Calculations with MACE-MPA-0 in MACE 0.3.16, made for one candidate at a time, are to find which of 9 crystals of space group P4/mmm has a shear modulus of 68.0 GPa, within 6.0 GPa.

The table below lists the mean nearest-neighbour distance of each candidate, taken from calculations made earlier.

```
candidate,mean nearest-neighbour distance (Å)
Ba3ZnP2Se,2.7885
CsTlIBr2,3.2423
ZrMoN2,2.2420
NaYBiI,3.1679
TaNb2WC4,2.2313
BaEuTi2O6,2.1413
NbV3C4,2.0690
SrCu3O4,2.0347
YSc2AlN4,2.1165
```

Since earlier results for crystals of space group P4/mmm mostly pair a larger mean nearest-neighbour distance with a lower shear modulus, the candidates are chosen accordingly.

1. The search starts with BaEuTi2O6, which gives 95.6 GPa.
2. To bring the value down, a crystal with a larger mean nearest-neighbour distance is needed. ZrMoN2, with 2.2420 Å, gives 91.3 GPa.
3. A linear estimate from the last two results places the target near a mean nearest-neighbour distance of 2.7877 Å. The closest remaining candidate is Ba3ZnP2Se, at 2.7885 Å, which yields 18.6 GPa.

Across three runs, the search narrowed the mean nearest-neighbour distance of the wanted crystal to the interval from 2.2420 Å to 2.7885 Å, as the results and the guiding rule require. The candidate list holds no untried crystal in that interval, and the search ends without a result. The closest value obtained was that of ZrMoN2, 91.3 GPa.